Selecting from crystals of three elements by maximum zone-centre phonon frequency without LO shift

In this example we search 12 crystals of three elements for a maximum zone-centre phonon frequency without LO shift of 169.8 cm⁻¹, allowing 20.0 cm⁻¹, and we calculate the maximum zone-centre phonon frequency without LO shift of one candidate at a time with MACE-MPA-0+D3(BJ) in MACE.

For each candidate the mean atomic mass is already known, as the following table shows.

```
candidate          mean atomic mass (u)
Al5GaN6 (R32)                      24.1
Bi4As2Se3 (P-3m1)                 135.9
BiSbI6 (P312)                     136.5
HfTiI8 (C2)                       124.2
GaInS2 (R3m)                       62.2
ScInO3 (P6_3/mmc)                  41.6
Al5AgSe8 (F-43m)                   62.5
ZrHf2S6 (C2/m)                     71.2
Bi4Te3S3 (P2/m)                   131.5
ScGaO3 (Cm)                        32.5
Ga2SeS (R3m)                       62.6
KLiS2 (P6_3/mmc)                   27.5
```

Among crystals of three elements, a higher mean atomic mass has mostly gone together with a lower maximum zone-centre phonon frequency without LO shift in earlier results. We use this trend to decide which candidate to try next.

1. We start with Bi4Te3S3, whose maximum zone-centre phonon frequency without LO shift comes out as 226.2 cm⁻¹.
2. This is too high, so a crystal with a higher mean atomic mass is chosen next: BiSbI6, with a mean atomic mass of 136.5 u. It gives 160.8 cm⁻¹.

The result lies close enough to the target of 169.8 cm⁻¹, and this crystal is therefore the one sought.